## Longitudinal speed of sound across crystals of the Cu3Au type: progress toward a match

We set out to find which of 13 crystals of the Cu3Au type has a longitudinal speed of sound of 5.00 km/s, within 0.07 km/s, calculating the longitudinal speed of sound with EAM in LAMMPS for one candidate at a time.

Earlier calculations have already given the mean nearest-neighbour distance for every candidate, and these values are collected in the following table.

```
candidate  mean nearest-neighbour distance (Å)
Cu3Pd                                    2.617
CuAu3                                    2.787
Ni3Pd                                    2.571
Au3Pd                                    2.851
Co3Ag                                    2.632
AgPt3                                    2.772
NiPt3                                    2.697
Al3Cu                                    2.802
Pd3Pt                                    2.745
FeCo3                                    2.516
TaCo3                                    2.593
PdPt3                                    2.763
Ag3Pt                                    2.824
```

The selection was guided by the trend seen earlier for crystals of the Cu3Au type, in which a larger mean nearest-neighbour distance mostly comes with a lower longitudinal speed of sound. For Pd3Pt, the first candidate, the longitudinal speed of sound turned out to be 4.68 km/s. That was lower than wanted, so the search continued with NiPt3, which has a smaller mean nearest-neighbour distance at 2.697 Å. Its result was 4.35 km/s. The calculation for NiPt3 did not follow the rule of thumb and led away from the target, so the mean nearest-neighbour distance cannot be the whole story. We pressed on with the remaining candidates. Since the value lay below the target, the next candidate was Cu3Pd, which has a smaller mean nearest-neighbour distance of 2.617 Å, and its calculation returned 4.12 km/s. With Cu3Pd, the result moved away from the target instead of toward it, a reminder that the mean nearest-neighbour distance does not decide everything. The search continued. Since the value lay below the target, the next candidate was FeCo3, which has a smaller mean nearest-neighbour distance of 2.516 Å, and its calculation returned 5.16 km/s. A straight line through the last two results puts the target at a mean nearest-neighbour distance of about 2.532 Å. Of the remaining candidates, Ni3Pd comes nearest with 2.571 Å, and it gave 4.97 km/s. With this result the sought crystal had been found, and no further candidates were examined.